For ScSb3Te3Se3 (Cm), the pressure giving a density of 5.6 g/cm³ within 0.1 g/cm³ is located with PBE calculations in VASP. Computations were restricted to 0, 1, 2 and 3 GPa.

We start at 0 GPa, which gives 5.1 g/cm³. The current value is too low, and pressure raises the density. Accordingly, 1 GPa is tried next and yields 5.6 g/cm³. This meets the target within tolerance, which ends the search.